Which of 12 films with (11-20) faces has an ionisation energy of 3.65 eV, to within 0.09 eV? Calculations with PBE in the unnamed code, one candidate at a time, answer this. From previous calculations, the band gap of each candidate is as follows.

| candidate | crystal structure | film | band gap (eV) |
|---|---|---|---|
| Al2Ga2SbAs3(11-20) | R3m | 10.4 Å | 0.663 |
| ZrCdSeC(11-20) | P3m1 | 4.0 Å | 1.177 |
| Y3In2N5(11-20) | R-3m | 6.9 Å | 0.519 |
| Y2O3(11-20) | P-3m1 | 5.5 Å | 2.128 |
| GaAlN2(11-20) | P3m1 | 6.3 Å | 2.160 |
| Cd2Hg2SeS3(11-20) | P3m1 | 6.4 Å | 1.571 |
| ScInN2(11-20) | P3m1 | 3.6 Å | 1.540 |
| Ga5In10As11P4(11-20) | – | 11 Å, P at the surface | 0.672 |
| Li4CdP2(11-20) | R-3m | 10.9 Å | 0.874 |
| In4SbAs3(11-20) | P3m1 | 8.9 Å | 0.908 |
| YAlO3(11-20) | R-3c | 5.3 Å | 3.926 |
| La2ScFeO6(11-20) | P-6m2 | 7.6 Å | 0.261 |

Among films with (11-20) faces, a larger band gap has mostly gone with a higher ionisation energy in earlier results. We use this to choose the next candidate.

The search begins with Cd2Hg2SeS3(11-20), giving 5.90 eV. Too high, then, so we look for a smaller band gap and pick La2ScFeO6(11-20) (0.261 eV). The result is 3.20 eV. From a straight line through the last two results, the band gap we want is about 0.479 eV. The nearest remaining candidate is Y3In2N5(11-20) (0.519 eV), giving 3.60 eV. This crystal is the one sought, which ends the search after three runs.